We want to find the biaxial strain in the (001) plane at which AlCoNi (half-Heusler) has a mean nearest-neighbour distance of 2.364 Å, give or take 0.001 Å. The runs use PET-OMat-S in UPET 0.3.1. Keep in mind that calculations can be run only at -2.25, -1.5, -0.75 and 0 %, so the answer has to be one of these settings.

We start at 0 % and obtain 2.369 Å. The result so far is too high, and stretching a crystal usually moves its atoms apart. On that basis the search continues with −1.5 %, which returns 2.361 Å. A linear estimate from the last two runs puts the target near −0.94 %. We run at −0.75 %, the closest setting available, and get 2.364 Å. This meets the target of 2.364 Å within the tolerance, so no further runs are needed.

Below, the same runs are set out in a single table, in the order in which they were carried out.

```
strain (%)  mean nearest-neighbour distance (Å)
0                                         2.369
−1.5                                      2.361
−0.75                                     2.364
```